Exercise: at which pressure does the mean nearest-neighbour distance of LiPtRhBi (F-43m) reach 2.758 Å, within 0.003 Å? Calculations with PET-OMat-S in UPET 0.3.1 answer this. Runs are possible only at 0, 3, 6 and 9 GPa.

Run 1, at 0 GPa, gives 2.803 Å. With the value too high and given that pressure usually brings the atoms closer together, the search moves to 3 GPa. Result: 2.779 Å. A linear estimate gives about 5.6 GPa. The nearest setting that can be run is 6 GPa. It gives 2.758 Å. This lies within the tolerance, so the search ends after three runs.